A target minimum direct gap among crystals of three elements

Which of 15 crystals of three elements has a minimum direct gap of 3.9 eV, within 0.1 eV? To find out, we run LDA calculations in CP2K 2026.2, one candidate per run.

So we start from what earlier calculations give for the formation energy of each candidate:

```
candidate         formation energy (eV/atom)
YScN2 (P-4m2)                         −1.894
MgSiAs2 (I-42d)                       −0.289
YAlN2 (P-6m2)                         −1.439
Bi2Te2Se (R3m)                        −0.229
AlGa2As3 (Imm2)                       −0.383
Al5Sb3As2 (Imm2)                      −0.298
BiOF (P4/nmm)                         −1.872
Si3Ge5Sn2 (Imm2)                       0.055
CdHgI4 (P-4m2)                        −0.767
Zn4TeSe3 (P3m1)                       −0.592
Ge2SnN4 (P2_1/m)                      −0.280
Ga7SbAs6 (I-4m2)                      −0.288
MgZnO2 (Pmc2_1)                       −2.191
KScO2 (R-3m)                          −3.127
Ga4As3P (Pmm2)                        −0.347
```

Because earlier results for crystals of three elements show a higher formation energy mostly paired with a smaller minimum direct gap, the formation energy guides which candidate to try.

First up is YAlN2, at 0.6 eV.

Below the target. Next is KScO2, whose formation energy is lower at −3.127 eV/atom, giving 3.9 eV.

Here we have it: this crystal is the one we wanted.